A crystal with a formation energy of −2.938 eV/atom, within a tolerance of 0.100 eV/atom, is sought among 11 crystals that contain zirconium. Calculations are performed one crystal at a time, with PBEsol in VASP. Known values of the mean atomic mass for all candidates are given in the following table.

| candidate | structure | mean atomic mass (u) |
|---|---|---|
| CaZrO3 | Cmcm | 35.9 |
| Ca2ZrTaO6 | P4/mmm | 44.8 |
| ZrVMoSi6 | P2 | 45.2 |
| ZrCdAu6Se4S2 | P1 | 126.1 |
| ZrMoCS | P3m1 | 57.8 |
| Zr3Fe6Sn2C | P-3m1 | 71.5 |
| SrZrNi4P4 | C2/m | 53.8 |
| ZrTiGe2 | Pmmn | 71.1 |
| ZrSiO4 | P2_12_12 | 30.6 |
| ZrO2 | Pca2_1 | 41.1 |
| Zr2CoNiO6 | R3 | 39.6 |

For crystals that contain zirconium, earlier results indicate that the formation energy is mostly higher where the mean atomic mass is higher. The candidates are chosen on this basis. The search begins with ZrVMoSi6, giving −0.562 eV/atom. Since the value was above the target, ZrSiO4 was tried next, with a lower mean atomic mass of 30.6 u. The result was −2.977 eV/atom. The value falls within the tolerance, so the search was stopped at this crystal.